Which of the crystals of space group Pm that contain nitrogen has the band gap I want?

The aim is a crystal with a band gap of 3.28 eV, within 0.09 eV, chosen from 12 crystals of space group Pm that contain nitrogen. Candidates are calculated one by one with r2SCAN in VASP 6.6.1. The crystal structures had been relaxed beforehand with a different method, PBE. The following table gives the mean atomic mass of the candidates, which is known beforehand.

| candidate | mean atomic mass (u) |
|---|---|
| GeSn2N4 | 52.30 |
| SiGe4SnN8 | 39.24 |
| Hf2Si3PbN8 | 54.32 |
| MgPt3N3F3 | 70.86 |
| Y3Sc4AlN8 | 36.60 |
| In4As2PN | 81.76 |
| Y3Sc4InN8 | 42.09 |
| Sc2AlGaIn2N6 | 41.69 |
| Y3Sc4GaN8 | 39.27 |
| HfSi5N8 | 30.78 |
| Zr2Hf4C3N3 | 81.21 |
| Al2Ga2P3N | 37.54 |

I rely on a pattern seen earlier for crystals of space group Pm that contain nitrogen: those with a higher mean atomic mass mostly show a smaller band gap.

To begin, I calculate Hf2Si3PbN8 and obtain a band gap of 1.02 eV.

The result is too low. The next candidate should have a lower mean atomic mass, so I take HfSi5N8, with 30.78 u, and obtain 3.33 eV.

The result lies within the tolerance of the target, which makes this the crystal I wanted.